### A screen of films that contain zirconium by ionisation energy

Which of 14 films that contain zirconium has an ionisation energy of 2.691 eV, within 0.090 eV? The ionisation energy is calculated for one candidate at a time. The calculations use r2SCAN in VASP. For each candidate, the band gap has already been calculated. The values are collected below.

| candidate | crystal structure | film | band gap (eV) |
|---|---|---|---|
| ZrSO(100) | P4/nmm | 10.7 Å | 1.882 |
| SrZrO2(11-20) | R3m | 7.3 Å | 0.161 |
| Li2MgZrO4(100) | I-4m2 | 6.3 Å | 3.409 |
| ZrSnS4(110) | Imma | 7.7 Å | 1.176 |
| ZrHfO4(010) | Pc | 15.7 Å | 4.254 |
| ZrO2(100) | P4_2/nmc | 3.6 Å | 4.040 |
| BaZrS3(100) | Pnma | 7.1 Å | 1.997 |
| Zr2HfTiO8(010) | Cmmm | 10.3 Å | 1.886 |
| ZrGeTe4(110) | Cmc2_1 | 11.6 Å | 0.618 |
| ZrSiGe2O8(100) | Cmmm | 9.3 Å | 1.472 |
| Zr2HfS6(0001) | P-3m1 | 8.7 Å | 0.975 |
| ZrBN2Cl(100) | I-4m2 | 5.9 Å | 2.114 |
| ZrHfSe4(010) | P2_1/m | 5.9 Å | 0.846 |
| ZrHfS4(100) | I-4m2 | 7.6 Å | 1.070 |

The choice is guided by earlier results. In films that contain zirconium, the band gap and the ionisation energy mostly rise together. A larger band gap points to a higher ionisation energy.

1. ZrHfS4(100) is calculated first. The result is 5.963 eV.
2. This lies above the target. A smaller band gap should help. SrZrO2(11-20) is taken next, with a band gap of 0.161 eV. The result is 2.633 eV.

This crystal meets the target of 2.691 eV. The search is complete.